At which biaxial strain in the (001) plane does the strain normal to the plane of NbMo3SeS7 (Pm) reach 0.87 %, within 0.10 %? Calculations with rev-vdW-DF2 in CP2K 2026.2 answer this. Only the values -3, -1.5, +1.5 and +3 % can be sampled in the calculations.

The search begins at +3 %, which gives -1.13 %. The last value was too low. It is known that a crystal that is stretched in a plane usually gets thinner across it. This points to -1.5 % as the next setting. The run gave 0.61 %. The direction was right, but the step was too small. A run further on, at -3 %, gives 1.30 %. No setting meets the target. The settings -3 % and -1.5 % are neighbours, and the target of 0.87 % lies between their results. Neither result is within the tolerance. The closest is -1.5 %, with 0.61 %. A straight line between the two results reaches the target at about -2.1 %.